The aim was to find, among 14 crystals that contain oxygen, a crystal whose electronic permittivity equals 2.748 to within 0.100. Each candidate was calculated in turn using PBE in VASP.

Values of minimum direct gap for each candidate, taken from earlier calculations, are listed below.

```
candidate  structure  minimum direct gap (eV)
CaTiO3        I4/mcm                    2.256
TiSi2O6         C222                    4.104
KIO4          I4_1/a                    2.368
GaBiO3        I4/mcm                    1.524
Mg2ZnCdO4       P4mm                    1.732
CaMoO4        I4_1/a                    3.376
TiGe3O8         C2/m                    1.893
SnO2        I4_1/amd                    1.606
KLi2AuO2        I4mm                    3.222
ZrHfGeO6        P3m1                    2.254
BaCaO2        P4/mmm                    2.173
ScTiTaO6      P4_2nm                    2.374
Mg2In2O5    P6_3/mmc                    1.618
SiCO4          F-43m                    5.783
```

For crystals that contain oxygen, previous calculations indicate that those with a larger minimum direct gap mostly have a lower electronic permittivity, and the next candidate was chosen on this basis.

We began with Mg2ZnCdO4, for which the electronic permittivity was calculated to be 4.649. Since the value was too high, KLi2AuO2 was calculated next, its minimum direct gap of 3.222 eV being larger. The result was 3.760. To lower the value, a candidate with a larger minimum direct gap was selected. TiSi2O6, with 4.104 eV, gave 2.759. As the value lies within the tolerance, this is the crystal sought, found after three runs.